At which biaxial strain in the (100) plane does the in-plane stress of Mg2SiSnAs4 (I-4) come to 0.736 GPa, within 0.200 GPa? Calculations with r2SCAN in VASP are used to answer this. Results can be obtained for -2, -1, +1 and +2 %, and for no setting in between or beyond.

The search begins at +2 %, which gives 1.557 GPa.

The last result is too high. Given that more stretching needs more tensile stress, the search moves to -1 %. This setting yields -0.855 GPa.

The linear estimate from the last two runs is about +1.0 %. The closest setting that can be run is +1 %, and it gives 0.803 GPa.

The run at +1 % gives 0.803 GPa, which meets the target of 0.736 GPa after three runs.